### Finding the biaxial strain in its plane that gives WS2 (single layer) a target minimum direct gap

We search for the biaxial strain in its plane that sets the minimum direct gap of WS2 (single layer) to 1.67 eV within 0.02 eV. Each run uses PBEsol in CP2K. Calculations are available only at 0, +1, +2 and +4 %.

We start at 0 %. This gives 1.95 eV.

The opening run, at an extreme setting, returns too high a value. This leaves settings on one side only. With +2 %, the result is 1.68 eV.

This is within the tolerance, so no further run is needed.